The task is to find a crystal with an electron affinity of 4.3 eV, within 0.1 eV, among 15 sheets that contain tin. Calculations run one by one with PBE0@PBE in GPAW. Geometry relaxation was done separately, using PBE+D3(BJ).

Earlier calculations give the band gap for every candidate. These values are listed here.

```
candidate           form  band gap (eV)
Na2SnH6O6   single layer           6.39
SnPbO2          2 layers           2.49
SnS2        single layer           3.09
HfSn2Se6        2 layers           1.57
Sn2BrN          2 layers           1.31
SnO             2 layers           3.49
Sn3Se2S4    single layer           2.36
Hf2SnSe3S3      2 layers           1.81
Mg2SnBr6    single layer           4.36
PtSnSe2S2   single layer           2.68
GeSnS4          3 layers           2.31
PtSnS4          2 layers           2.69
Sn2SeS3         3 layers           2.59
SnSeS       single layer           2.32
BaSnF4          2 layers           5.07
```

The search relies on earlier results for sheets that contain tin. In these, the electron affinity is mostly smaller where the band gap is larger.

The search starts with SnSeS, which gives 4.7 eV.

The result is above the target. PtSnS4 has a larger band gap (2.69 eV) and is tried next. It gives 4.3 eV.

This is the crystal that was looked for. The search ends here.